### Screening crystals of space group R3m for a chosen effective hole mass

Our task is to find, among 10 crystals of space group R3m, a crystal whose effective hole mass equals 0.626 mₑ within 0.010 mₑ. Calculations with r2SCAN+rVV10 in VASP are carried out for one candidate at a time. The structures on which these results rest had been relaxed with PBE+D3(BJ) beforehand.

Earlier work has established the band gap of all candidates. The values are as follows.

| candidate | band gap (eV) |
|---|---|
| MoS2 | 0.850 |
| InSbTeSe2 | 0.431 |
| GaInS2 | 1.350 |
| As4Te3S3 | 0.350 |
| WMoS4 | 0.908 |
| ScAsTeSe2 | 0.714 |
| BiSb3S6 | 0.424 |
| MoTeSe | 0.648 |
| GeSnP2 | 0.452 |
| ZnSiN2 | 1.050 |

For crystals of space group R3m, earlier results indicate that the effective hole mass is mostly larger where the band gap is larger. The choice of candidate is guided accordingly.

The first candidate is ZnSiN2. Its effective hole mass comes out as 0.655 mₑ. This is too high, so a crystal with a smaller band gap is taken next: WMoS4, with a band gap of 0.908 eV. It gives 0.627 mₑ. With 0.627 mₑ, WMoS4 meets the target of 0.626 mₑ. The search required two runs.